### Setting the minimum direct gap of Se (P3_221) through the strain along [11-20] under uniaxial stress

Here is the question. At which strain along [11-20] under uniaxial stress does the minimum direct gap of Se (P3_221) reach 0.425 eV, within 0.005 eV? We answer it with PBE+D4 calculations in VASP. Nothing between the listed points is computed. The available settings are -1.6, -0.8, 0, +0.8 and +1.6 %.

At 0 %, the first run gives 0.482 eV. The value is above the target. We do not yet know the direction, so the next run is at −1.6 %. That gives 0.428 eV. This is close enough to 0.425 eV. We are done, after two runs.